Our target is a density of 5.906 g/cm³ for Al2GaIn3N6 (Cm), with a tolerance of 0.020 g/cm³. The setting we vary is the biaxial strain in the (001) plane, and each run uses MACE-MPA-0 in MACE 0.3.16. The available settings are -2.4, -1.2, 0, +1.2 and +2.4 %. Calculations at any other setting cannot be requested.

We start at 0 % and obtain 5.734 g/cm³. So far the result is too low, and stretching a crystal usually lowers its density. The search therefore moves to −2.4 %, on the side that corrects this, and obtains 5.909 g/cm³.

Since this is close enough to 5.906 g/cm³, within the tolerance, no further runs are needed. The search took two runs in total. Interpolating between the runs, the value would be exactly 5.906 g/cm³ at about −2.36 %.